Calculations with AM05 in VASP, carried out for one candidate at a time, are used to find which of 11 crystals of three elements has a volume per atom of 15.0 Å³ within 0.7 Å³.

Already known for all candidates is the mean atomic mass, shown in the table below.

```
candidate  structure  mean atomic mass (u)
Mo2Si3Ge        Amm2                  58.1
TiSiC2        P6_3mc                  25.0
SnPb3Se4       Pm-3m                 132.0
Ni3PtSi4          Pm                  60.4
InAgSe2        P-4m2                  95.2
NbAlRu2       P4/mmm                  80.5
Rb2PtC2        P-3m1                  78.0
TaNbN2          Imm2                  75.5
PdRhO2          R-3m                  60.3
TlCuO2      P6_3/mmc                  75.0
InPbTe2       P4/mmm                 144.3
```

The choice of candidates rests on a trend seen in earlier results for crystals of three elements, where a higher mean atomic mass mostly comes with a larger volume per atom.

For the first candidate, TiSiC2, the calculation gives 11.5 Å³.

Since the result is too low, Mo2Si3Ge is chosen next for its higher mean atomic mass (58.1 u). Its calculation yields 13.6 Å³.

A linear estimate from the last two results puts the target near a mean atomic mass of 80.2 u. The nearest remaining candidate is NbAlRu2, at 80.5 u, which yields 14.3 Å³.

The result matches the target of 15.0 Å³ within the tolerance, so this is the crystal that was looked for.